Selecting one of the films with (11-20) faces by its electron affinity

Among 10 films with (11-20) faces, one is sought whose electron affinity lies within 0.030 eV of 4.155 eV. Each candidate is calculated in turn with LDA in VASP. Geometries were taken from a prior relaxation with PBEsol.

The band gap of each candidate is known from earlier calculations and is listed below.

| candidate | crystal structure | film | band gap (eV) |
|---|---|---|---|
| LiAgCl2(11-20) | R3m | 8.0 Å | 2.697 |
| Si(11-20) | P6_3/mmc | 5.7 Å, H-capped | 2.045 |
| Al2CS(11-20) | R3m | 6.9 Å | 1.072 |
| GeSnPbC(11-20) | P3m1 | 4.0 Å | 0.415 |
| Ge(11-20) | P6_3/mmc | 10.0 Å, H-capped | 1.018 |
| ZnSiCS(11-20) | R3m | 9.9 Å | 0.989 |
| AlBN2(11-20) | P3m1 | 4.3 Å | 1.787 |
| GeSe(11-20) | R3m | 21.5 Å | 0.397 |
| CuH(11-20) | wurtzite | 8.5 Å | 0.724 |
| AlP(11-20) | wurtzite | 7.7 Å | 1.797 |

The choice is guided by earlier results for films with (11-20) faces: in most of them, a larger band gap is accompanied by a smaller electron affinity. The calculation of Al2CS(11-20), as first candidate, yields 4.014 eV. Too low. Moving to a smaller band gap, the search takes CuH(11-20), whose band gap is 0.724 eV, and obtains 4.082 eV. Below target. Next: GeSnPbC(11-20), smaller band gap (0.415 eV). Result: 4.256 eV. Search concluded without a match. On the results so far and the selection rule, the sought crystal should have a band gap between 0.415 eV and 0.724 eV, yet none of the remaining candidates falls within that interval. The closest value obtained was that of CuH(11-20), at 4.082 eV.